# Finding a target band gap among crystals that contain gallium

The aim is to find, among 9 crystals that contain gallium, one with a band gap of 0.33 eV, to within 0.05 eV. Candidates are calculated one after another with r2SCAN, using GPAW 26.7.0. Before these calculations, the structures had been relaxed with r2SCAN+D3(BJ). We already have the mean atomic mass for all candidates, as listed here.

```
candidate,mean atomic mass (u)
GaTe (C2/m),98.66
GaS (P6_3/mmc),50.89
Ga2TeSe (P3m1),86.50
GaInS2 (C2/m),62.17
GaSbTeSe2 (P3m1),95.41
GaInTeSe (R3m),97.78
GaTlTeSe (R3m),120.17
GaTe (P6_3/mmc),98.66
Ga8Te3Se3S2 (Pm),77.60
```

Among crystals that contain gallium, a higher mean atomic mass has mostly gone with a smaller band gap in earlier results. The search uses this to pick candidates. First calculated: GaTe (C2/m), giving 1.31 eV. The result is too high. We move to a crystal with a higher mean atomic mass, GaTlTeSe (120.17 u), which gives 0.30 eV. This crystal is the one that was looked for, so the search stops here.